The question addressed here was at which thickness of a film with (001) faces the density of states near the Fermi level of Ti (fcc) would equal 1.85 states/eV per atom to within 0.02 states/eV per atom. It was answered with PBEsol calculations in Quantum ESPRESSO. The grid of settings comprised 6.1, 10.1, 14.2 and 18.3 Å only.

The first run, at 6.1 Å, gave 2.26 states/eV per atom. The starting run was made at the end of the available range, and its value was too high. Only settings on one side were left, and 10.1 Å was tried next. It gave 1.93 states/eV per atom.

Proceeding further in the same direction, to 18.3 Å, gave 1.85 states/eV per atom. The value was within the tolerance, and the search was complete after three runs.

In the order of execution, the runs described in this section were as follows.

```
thickness (Å)  DOS within 0.2 eV of the Fermi level (states/eV per atom)
6.1                                                                 2.26
10.1                                                                1.93
18.3                                                                1.85
```